## Screening crystals of space group Pna2_1 by band gap

There are 13 candidates, all crystals of space group Pna2_1. The goal is a band gap of 4.7 eV, with a tolerance of 0.2 eV. Calculations use PBE0@PBE in GPAW, one crystal at a time. All crystal structures come from an earlier relaxation with PBEsol. For every candidate, the mean atomic mass is already known:

```
candidate  mean atomic mass (u)
ZnSiN2                       30
ZnCl2                        45
MgGeN2                       31
LiInS2                       46
MgGeP2                       40
GaAlN2                       31
MgSiN2                       20
SiO2                         20
LiGaS2                       35
ZnSnN2                       53
NaInS2                       50
MgGeAs2                      62
MgGeSb2                      85
```

For crystals of space group Pna2_1, mean atomic mass and band gap tend to move in opposite directions. Earlier results show a higher mean atomic mass mostly paired with a smaller band gap. This steers the choice.

1. The opening candidate, MgGeAs2, yields 2.2 eV.
2. The result is too low. Next is MgGeP2, with a lower mean atomic mass (40 u). It gives 2.8 eV.
3. The result falls short of the target. So the search moves to a lower mean atomic mass, picking MgSiN2 (20 u). The result is 6.2 eV.
4. By a linear estimate, the target lies near a mean atomic mass of 29 u. The next candidate is ZnSiN2 (30 u), the closest left. It gives 5.7 eV.
5. The result is too high. Next is LiGaS2, with a higher mean atomic mass (35 u). It gives 4.8 eV.

This is the crystal sought. The search ends.